Finding the biaxial strain in the (100) plane that gives Na2CoGeO4 (Pmn2_1) the wanted mean nearest-neighbour distance

For Na2CoGeO4 (Pmn2_1), we want the biaxial strain in the (100) plane at which its mean nearest-neighbour distance equals 1.917 Å within 0.001 Å. Runs with SevenNet-l3i5 in SevenNet 0.13.0 settle this. Calculations were possible only at -2, -1, 0, +1 and +2 %.

Our first run is at +2 %, and it comes out at 1.941 Å. The value so far is too high. Since stretching a crystal usually moves its atoms apart, the next setting should lie on the side that corrects this, so we try 0 %, which gives 1.929 Å.

Drawing a straight line through the last two results, we expect the target at about -2.0 %. The nearest setting we can use is -2 %. It gives 1.917 Å. The result is within the tolerance, so the search is complete after three runs in total.